**InSiTe3 (single layer): finding the biaxial strain in its plane for a given electron affinity**

Find the biaxial strain in its plane that brings the electron affinity of InSiTe3 (single layer) to 4.725 eV within 0.020 eV. Calculations use LDA in GPAW. Only -3, -1.5, 0, +1.5 and +3 % may be used as settings for the runs.

Starting at 0 %, the calculation gives 4.521 eV. Too low, but the direction cannot be judged from one point. A second run at -1.5 % gives 4.424 eV. Linearly, the target would lie at about +3.2 %. The closest setting available is +3 %. It gives 4.719 eV. This falls within the tolerance, which ends the search.